The goal is a crystal with a maximum atomic spin moment of 3.7 μB, within 0.1 μB, from among 10 crystals that contain fluorine. Each candidate is computed separately using LAK in VASP. All structures had been relaxed with PBEsol before these calculations. The table lists the density of states near the Fermi level of each candidate, taken from earlier calculations.

```
candidate  structure  DOS within 0.2 eV of the Fermi level (states/eV per atom)
CuF2        P4_2/mnm                                                       0.49
Rb2KVF6        Fm-3m                                                       0.76
Fe2NF           R-3m                                                       0.57
K2MnAgF6       Fm-3m                                                       0.20
K2MnAuF6       Fm-3m                                                       0.14
K2LiMnF6       Fm-3m                                                       0.44
Mn2NF           R-3m                                                       0.72
CrNiF4          Cmmm                                                       0.76
K2MnCuF6       Fm-3m                                                       0.21
FeF2        P4_2/mnm                                                       0.41
```

The choice is guided by earlier results for crystals that contain fluorine. In these, a higher density of states near the Fermi level mostly accompanies a smaller maximum atomic spin moment.

Starting with Rb2KVF6, the result is 1.9 μB.

The value lies below the target. Next comes FeF2, which has a lower density of states near the Fermi level, namely 0.41 states/eV per atom, and gives 3.7 μB.

FeF2 meets the target with 3.7 μB.